We want a crystal with a density of 6.66 g/cm³, within 0.50 g/cm³, from a list of 12 crystals of the CsCl type. Method: PBE, program: unnamed code, one candidate per run.

Here is the mean atomic mass for every candidate, known before the search:

```
candidate  mean atomic mass (u)
PdCl                         71
BiSb                        165
BiAs                        142
BeRe                         98
YRh                          96
CsTl                        169
MoP                          63
KCl                          37
CdH                          57
MgH                          13
WBi                         196
BiP                         120
```

For crystals of the CsCl type, past results show mean atomic mass and density mostly rising together: a higher mean atomic mass, a higher density. That steers the search.

The first run is BiAs, giving 9.35 g/cm³.

Too high, so we chose BeRe, with a lower mean atomic mass of 98 u. It gives 14.27 g/cm³.

Not what the rule of thumb predicted: BeRe is further off. Mean atomic mass isn't everything here. On to the next. Since the value exceeds the target, the next candidate is MgH, whose mean atomic mass is lower at 13 u. Its result is 1.70 g/cm³.

That falls short. Trying a higher mean atomic mass with PdCl (71 u) gives 6.88 g/cm³.

That matches 6.66 g/cm³ within the tolerance, so this is our crystal.